The task is to find the biaxial strain in the (001) plane at which the volume per atom of InFeCo2 (Heusler) reaches 13.362 Å³, within 0.020 Å³. PBE calculations in GPAW provide the answer. The setup permits calculations at -1.5, 0, +1.5 and +3 % and at no other settings.

At −1.5 %, the first run yields 13.234 Å³.

The current result is too low, and stretching a crystal usually gives it more volume. The search therefore tries 0 % next and obtains 13.353 Å³.

That meets the target of 13.362 Å³ within the tolerance, and the search stops.